Which of 11 crystals with the rock-salt structure has an elastic constant C11 of 203.9 GPa, within 10.0 GPa? Candidates are calculated one at a time with PBEsol in VASP 6.6.1. The table below collects the mean nearest-neighbour distance of each candidate, known from previous calculations.

```
candidate  mean nearest-neighbour distance (Å)
YAs                                       2.88
MgO                                       2.10
TaGe                                      2.60
RbF                                       2.80
AgCl                                      2.72
BP                                        2.15
MoC                                       2.16
LaBi                                      3.28
SmO                                       2.47
CsBr                                      3.60
SiC                                       2.02
```

Guiding the choice: in earlier results for crystals with the rock-salt structure, those with a larger mean nearest-neighbour distance mostly had a lower elastic constant C11.

For BP, the first candidate, the calculated elastic constant C11 is 220.1 GPa. Too high. Next is SmO, which has a larger mean nearest-neighbour distance (2.47 Å), giving 266.4 GPa. Against expectation, SmO lands further from the target. Clearly mean nearest-neighbour distance is not the only factor, and the search continues. With the value too high, TaGe comes next for its larger mean nearest-neighbour distance of 2.60 Å, and it gives 407.8 GPa. Moving on, since the result for TaGe went away from the target and does not fit the tendency. The mean nearest-neighbour distance does not settle everything. With the value too high, LaBi comes next for its larger mean nearest-neighbour distance of 3.28 Å, and it gives 133.7 GPa. The result lies below the target, so the search moves to a smaller mean nearest-neighbour distance. YAs, at 2.88 Å, gives 200.6 GPa. That matches the target within tolerance, and the search ends with this crystal.